**Finding the biaxial strain in the (10-10) plane that gives SiGe (P-6m2) a chosen maximum zone-centre phonon frequency without LO shift**

For SiGe (P-6m2), the question is at which biaxial strain in the (10-10) plane the maximum zone-centre phonon frequency without LO shift reaches 453.9 cm⁻¹, within 0.9 cm⁻¹. Calculations with PET-OMat-S in UPET 0.3.1 answer it one run at a time. The calculations can only be carried out at a fixed set of settings, namely -1.5, -1, -0.5 and 0 %.

A first calculation at 0 % yields 447.6 cm⁻¹. The first run already used a setting at one end of the available range, and its result came out too low. That leaves only settings on one side to try, so the next run uses -1 %. It gives 459.1 cm⁻¹. Drawing a straight line through the two most recent results points to about -0.55 %. We take the closest setting, -0.5 %, and get 453.4 cm⁻¹. The value now falls within the accepted range around the target, so the search is complete after three runs.